Screening crystals that contain indium for a target minimum direct gap

Which of 14 crystals that contain indium has a minimum direct gap of 1.78 eV, within 0.10 eV? To find out, we calculate the minimum direct gap for one candidate after another with LDA in VASP. These calculations start from structures that had already been relaxed with PBE. The mean atomic mass is already known for every candidate and is listed below.

| candidate | mean atomic mass (u) |
|---|---|
| La3Sc2InN6 (P3m1) | 58.79 |
| ScIn5N6 (Pmm2) | 58.59 |
| ScAl2InO6 (P2_1/c) | 30.97 |
| Sr2TaInO6 (P4/mmm) | 56.70 |
| InS (I4/mcm) | 73.44 |
| Y2Sc2InN5 (I4/mmm) | 45.26 |
| Sr2TaInO6 (Fm-3m) | 56.70 |
| Al3InO6 (Cm) | 29.18 |
| Al3In2BN6 (Cm) | 33.79 |
| ScGaInN3 (I4mm) | 45.25 |
| ScInS3 (P6_3/mmc) | 51.19 |
| ScInSi2O7 (C2) | 29.81 |
| Y6GaInN8 (C2/m) | 51.88 |
| Al3GaIn2N6 (P3m1) | 38.70 |

Among crystals that contain indium, a higher mean atomic mass has mostly gone together with a smaller minimum direct gap in earlier results. We use this to choose the next candidate.

1. Starting with ScGaInN3, the minimum direct gap is 0.94 eV.
2. Because the result is too low, we choose Al3In2BN6 next, whose mean atomic mass of 33.79 u is lower. Its value is 1.72 eV.

Since the result agrees with the target value, 1.78 eV, within the tolerance, this is the crystal we wanted.